## Finding the share of Zn replaced by Mg that gives ZnSiN2 (Pna2_1) the right formation energy

The aim here is to find the share of Zn replaced by Mg at which the formation energy of ZnSiN2 (Pna2_1) reaches -1.347 eV/atom, within 0.020 eV/atom. Calculations with PET-MAD-S 1.6 in UPET provide the answer. Runs are available at 0, 25, 50, 75 and 100 % and at no other settings.

The first run, at 25 %, gives -1.101 eV/atom.

Too high, then. With just one result there is no telling which way to turn, so the search tries 50 % next and obtains -1.200 eV/atom.

The last step went the right way but not far enough, so the next run goes further, to 75 %. It gives -1.295 eV/atom.

On a linear estimate, the target lies at about 89 %. The nearest setting that can be used is 100 %, and it gives -1.390 eV/atom.

Settings 75 % and 100 % sit next to each other in the available range, and the target of -1.347 eV/atom falls between their results. Neither is close enough to count, however. The best that can be offered is 100 %, which gives -1.390 eV/atom, together with a linear estimate of about 89 % for where the target would be reached.